### Screening films that contain scandium for a target surface energy

The question is which of 11 films that contain scandium has a surface energy of 1.813 J/m², within 0.030 J/m². The surface energy is calculated one candidate at a time with r2SCAN in VASP 6.6.1.

The candidates and their mean nearest-neighbour distances, known from earlier calculations, are shown in the table below.

```
candidate          crystal structure    film  mean nearest-neighbour distance (Å)
ScCd3(0001)                 P6_3/mmc   7.2 Å                                3.057
LuScAlN3(010)                   Imm2   4.5 Å                                2.104
ScGaO3(001)                     Pnma   7.5 Å                                1.965
ScZn(110)                  CsCl type   9.3 Å                                2.863
ScAlN2(010)                       Cm  10.1 Å                                1.901
Cs2ScCoBr6(10-10)              P-3m1   6.6 Å                                2.846
Mg2Sc(10-10)                P6_3/mmc   5.5 Å                                3.114
MgScGa(110)             half-Heusler   9.0 Å                                2.747
ScIn2N3(100)                  Cmc2_1   5.3 Å                                2.077
ScN(110)                 zinc blende   8.6 Å                                2.059
Sc3AlInN5(010)                  Imm2   6.7 Å                                2.168
```

Within films that contain scandium, the mean nearest-neighbour distances and surface energies from earlier results mostly move in opposite directions. A larger mean nearest-neighbour distance thus points to a lower surface energy. This guides which candidate is tried next.

We start with ScZn(110). The calculation gives 1.478 J/m². Too low, so we move to a smaller mean nearest-neighbour distance. The candidate is MgScGa(110), at 2.747 Å. The calculation yields 1.148 J/m². The result for MgScGa(110) moved away from the target, against the rule of thumb. So mean nearest-neighbour distance is not all that counts. Since the last result fell short of the target, LuScAlN3(010) was tried next, as its mean nearest-neighbour distance of 2.104 Å was smaller. It gave 1.001 J/m². Contrary to expectation, LuScAlN3(010) moved the result away from the target. The mean nearest-neighbour distance is only a rough guide. To bring the result up, we pick a crystal with a smaller mean nearest-neighbour distance, namely ScGaO3(001) at 1.965 Å. The calculation gives 1.670 J/m². A straight line through the last two results puts the target at a mean nearest-neighbour distance of about 1.935 Å. Of the crystals left, ScAlN2(010) comes nearest with 1.901 Å, and it gives 1.796 J/m². This matches the target of 1.813 J/m² within the tolerance. It is the crystal that was sought.